The question is which of 13 crystals that contain ruthenium has a density of states near the Fermi level of 0.99 states/eV per atom, within 0.04 states/eV per atom. The density of states near the Fermi level was calculated for one candidate at a time, with PBEsol in SIESTA.

Each candidate's mean atomic mass, which was available beforehand, is given below.

```
candidate    structure  mean atomic mass (u)
Ca2ZrRuO6        Fm-3m                 36.84
TaAgRu2        Heusler                122.74
Sr2FeRuO6        Fm-3m                 42.81
RuMo7            Im-3m                 96.59
TaAlCoRu          P4mm                 91.98
NbAlRhRu          P4mm                 80.97
FeRu2Sn        Heusler                 94.17
Co2NiRu3          Cmmm                 79.96
SrCaRu2O6       P4/mmm                 42.58
LaRu2      cubic Laves                113.68
GaRu         CsCl type                 85.40
ZnRu2Ge         P4/mmm                 85.04
Pd3Ru       Cu3Au type                105.08
```

Earlier results for crystals that contain ruthenium show that those with a higher mean atomic mass mostly also have a higher density of states near the Fermi level, and this is used to guide the choice of candidates.

The first candidate is GaRu, with a calculated density of states near the Fermi level of 0.88 states/eV per atom.

That is too low, so the next candidate should have a higher mean atomic mass: FeRu2Sn, at 94.17 u. It gave 0.64 states/eV per atom.

Contrary to the expected trend, FeRu2Sn took the result further from the target. The mean atomic mass alone does not decide the outcome. Since the result is below the target, I chose a crystal with a higher mean atomic mass, namely TaAgRu2 (122.74 u), which gave 1.32 states/eV per atom.

Draw a straight line through the last two points. It reaches the target at a mean atomic mass of roughly 108.88 u. Pd3Ru, at 105.08 u, is the closest match left. It gives 1.50 states/eV per atom.

This result for Pd3Ru runs against the expected trend, so the mean atomic mass cannot be relied on entirely. Since the result is above the target, I chose a crystal with a lower mean atomic mass, namely RuMo7 (96.59 u), which gave 0.99 states/eV per atom.

This is the crystal in question, and the search ends after five runs.